**Picking one of the crystals of two elements by its elastic constant C11**

Among 11 crystals of two elements, I looked for one with an elastic constant C11 of 138.51 GPa to within 10.00 GPa. The calculations were done with r2SCAN in VASP 6.6.1, one candidate at a time. From earlier calculations, the volume per atom of each candidate is already known. Here they are:

\begin{tabular}{lrr}
\hline
candidate & structure & volume per atom (Å³) \\
\hline
SiGe7 & P-43m & 22.5 \\
CdO & P4\_2/mnm & 17.2 \\
ThPt3 & Cu3Au type & 18.8 \\
SnC & zinc blende & 16.1 \\
HfO2 & P4\_2/mnm & 12.4 \\
Cs3Sr & Cu3Au type & 98.0 \\
WN & wurtzite & 11.7 \\
ZrN & rock salt & 12.1 \\
GeC & zinc blende & 11.9 \\
ScRh & CsCl type & 16.6 \\
CeSn3 & Cu3Au type & 25.8 \\
\hline
\end{tabular}

Earlier results for crystals of two elements show that those with a larger volume per atom mostly have a lower elastic constant C11, so I used that to guide the choice. Starting with ZrN, the result was 557.85 GPa. Since the result is above the target, I moved to a larger volume per atom and took CeSn3 (25.8 Å³), which gave 102.25 GPa. From the two latest results, a straight line suggests a volume per atom of roughly 24.7 Å³. Among the remaining candidates, SiGe7 is closest with 22.5 Å³. Its result was 133.47 GPa. Since that is close enough to 138.51 GPa, this crystal is the one the search was meant to find, and the search ends after three runs.